**Which of the crystals that contain aluminium has the wanted volume per atom?**

The aim is to find, among 12 crystals that contain aluminium, a crystal whose volume per atom is 25.24 Å³ within 0.60 Å³. We calculate one candidate after another, using PET-OMat-S+D3(BJ) in UPET.

The mean atomic mass needs no new calculation. The values for all candidates are these:

```
candidate,structure,mean atomic mass (u)
AlB5N6,P-62m,13.8
Al3InSb2P2,Cm,62.7
AlBP2,P-4m2,24.9
ScAlIn4N6,Pm,51.3
YAlIn2N4,Ama2,50.2
Na3AlP2,Ibam,26.3
AlAgS2,I-42d,49.7
Al2GaSe2S,Cm,52.3
Sc5AlN6,P2/m,28.0
YAl2GaN4,P3m1,33.6
Al2CuAgTe4,I-42m,92.0
Al3B3As4P2,Amm2,39.6
```

To choose the next candidate, we rely on a trend seen in earlier results for crystals that contain aluminium: a higher mean atomic mass mostly comes with a larger volume per atom.

The first candidate is Al2GaSe2S, and its volume per atom comes out as 23.48 Å³.

Since this falls short, the next candidate should have a higher mean atomic mass. We take Al3InSb2P2, with 62.7 u, and get 25.63 Å³.

This crystal meets the target of 25.24 Å³ within the tolerance, which ends the search after two runs.